The task: find, among 10 crystals that contain hafnium, a crystal whose product of resistivity and mean free path is 16.1 ×10⁻¹⁶ Ω m², within 0.3 ×10⁻¹⁶ Ω m². Each candidate gets its own PBEsol calculation in the unnamed plane-wave code. The table lists the volume per atom of every candidate, taken from earlier calculations.

```
candidate,structure,volume per atom (Å³)
Hf3C2N,I4/mmm,12.0
HfTa2C3,I4/mmm,11.3
HfTi2C2N,P-3m1,10.5
Hf2TaN,Cmmm,15.9
ScHfN2,P4/mmm,11.2
Hf2AlSi2,Immm,16.4
YHfN2,R-3m,12.6
Hf2TiCN2,P-3m1,11.0
HfTiAl4,F-43m,16.3
HfTiPC,P3m1,13.6
```

Earlier results for crystals that contain hafnium show that those with a larger volume per atom mostly have a larger product of resistivity and mean free path. We use this to guide the choice. The first candidate is Hf3C2N. It gives 13.3 ×10⁻¹⁶ Ω m². The value is too low. Next comes YHfN2, whose volume per atom of 12.6 Å³ is larger, and it gives 11.6 ×10⁻¹⁶ Ω m². Against the rule of thumb, YHfN2 leaves us further from the target, which shows the limits of the volume per atom as a guide. Since the value lies below the target, we move to a larger volume per atom and take HfTiPC, at 13.6 Å³. It yields 12.7 ×10⁻¹⁶ Ω m². Since the value lies below the target, we move to a larger volume per atom and take HfTiAl4, at 16.3 Å³. It yields 56.3 ×10⁻¹⁶ Ω m². We need a lower value, so we choose Hf2TaN, with a smaller volume per atom of 15.9 Å³. Its result is 16.2 ×10⁻¹⁶ Ω m². That value matches the target, 16.1 ×10⁻¹⁶ Ω m², and the search ends after five runs.